Which of the films with (11-20) faces that contain arsenic has the wanted minimum direct gap

Candidates are 10 films with (11-20) faces that contain arsenic. Want minimum direct gap at 0.65 eV, within 0.04 eV. PBE in GPAW 26.7.0, one at a time.

Each candidate already has a calculated mean nearest-neighbour distance. The values are below.

| candidate | crystal structure | film | mean nearest-neighbour distance (Å) |
|---|---|---|---|
| SrZn2As2(11-20) | P-3m1 | 6.4 Å | 2.620 |
| Ga2InBiAs2(11-20) | P3m1 | 8.6 Å | 2.591 |
| Al5B5Sb2As8(11-20) | – | 9 Å, Sb at the surface | 2.187 |
| Al3As2P(11-20) | P3m1 | 8.0 Å | 2.406 |
| K4BeAsP(11-20) | R3m | 11.3 Å | 2.697 |
| GaInBiAs(11-20) | R3m | 8.9 Å | 2.604 |
| GaIn2As3(11-20) | P3m1 | 10.7 Å | 2.570 |
| GaBAs2(11-20) | P3m1 | 3.7 Å | 2.155 |
| AlInBAs3(11-20) | P3m1 | 3.9 Å | 2.261 |
| Ga2InAs3(11-20) | P3m1 | 4.2 Å | 2.477 |

Earlier results on films with (11-20) faces that contain arsenic: as the mean nearest-neighbour distance rises, the minimum direct gap mostly falls. A larger mean nearest-neighbour distance usually means a smaller minimum direct gap. This guides which candidate to try. Run 1 is SrZn2As2(11-20). Its minimum direct gap comes out at 0.54 eV. This is below the target, so a crystal with a smaller mean nearest-neighbour distance is next: GaIn2As3(11-20), with 2.570 Å. It gives 0.67 eV. This is the one. We stop here.